The question is at which pressure the isotopically pure lattice thermal conductivity at 300 K of LiCoO2 (R-3m) comes to 39 W/(m K), within 1 W/(m K). It is settled by PBEsol calculations run in VASP. The settings open to us are limited to 0, 1.5, 3 and 6 GPa.

At 3 GPa the result is 34 W/(m K). The result lies below the target, so a second run at 6 GPa is needed to find the direction. It gives 39 W/(m K). This is within the tolerance, so the search ends.